## Selection among crystals that contain tellurium by density of states near the Fermi level

The aim is to identify, among 12 crystals that contain tellurium, a crystal whose density of states near the Fermi level is 1.061 states/eV per atom within 0.020 states/eV per atom. Candidates are calculated sequentially with PBE+rVV10L, using VASP 6.6.1. The volume per atom of each candidate is known from earlier calculations and is listed below.

```
candidate               volume per atom (Å³)
TiTeO (P3m1)                            18.9
TiSn2Te6 (P-3m1)                        30.0
BaSrZr2Te6 (P-6m2)                      33.6
PtSnTe4 (P3m1)                          28.6
TaWTe2Se2 (P3m1)                        23.9
CdTe (rock salt)                        28.2
MoSnTe2Se2 (P-6m2)                      25.1
ReWTe2Se2 (P3m1)                        22.8
HfTe2 (CdI2 type)                       30.0
IrTeO (P3m1)                            17.0
ReTeS (P6_3mc)                          20.8
NaSc2AgTe2Se2 (P4/mmm)                  23.9
```

For crystals that contain tellurium, earlier results indicate that the density of states near the Fermi level is mostly lower where the volume per atom is larger. This trend is used to select the next candidate.

For the first candidate, TaWTe2Se2, the density of states near the Fermi level comes out as 0.536 states/eV per atom. Since the value falls short of the target, the search moves to a smaller volume per atom and takes IrTeO (17.0 Å³). Its result is 1.068 states/eV per atom. The value is within the tolerance of the target, so this is the crystal that was looked for, and two runs were needed.